## Screening crystals of space group P4/nmm for a given linear thermal expansion coefficient at 300 K

My goal was to find, among 12 crystals of space group P4/nmm, one whose linear thermal expansion coefficient at 300 K comes to 9.74 ×10⁻⁶/K within 0.80 ×10⁻⁶/K. I ran PET-OMAD-S calculations in UPET 0.3.1 for one candidate at a time.

The table below lists the bulk modulus of each candidate, which I took from earlier calculations.

| candidate | bulk modulus (GPa) |
|---|---|
| HfAu | 143.52 |
| BaCuSF | 63.96 |
| TaRuN | 302.17 |
| TiCu | 132.98 |
| SrAgTeF | 51.41 |
| TaMo | 216.19 |
| HfCd | 82.79 |
| BaAgTeF | 44.55 |
| VRuN | 296.56 |
| NaAlSi | 38.49 |
| CaAgTeF | 57.78 |
| PbClF | 54.06 |

Earlier results for crystals of space group P4/nmm show that those with a higher bulk modulus mostly have a smaller linear thermal expansion coefficient at 300 K, so I used that to guide my choice. I started with SrAgTeF, whose linear thermal expansion coefficient at 300 K came out at 19.84 ×10⁻⁶/K. Too high. Next I took HfAu, whose bulk modulus is higher (143.52 GPa), and got 9.41 ×10⁻⁶/K. That makes this the crystal I was after, matching 9.74 ×10⁻⁶/K closely enough.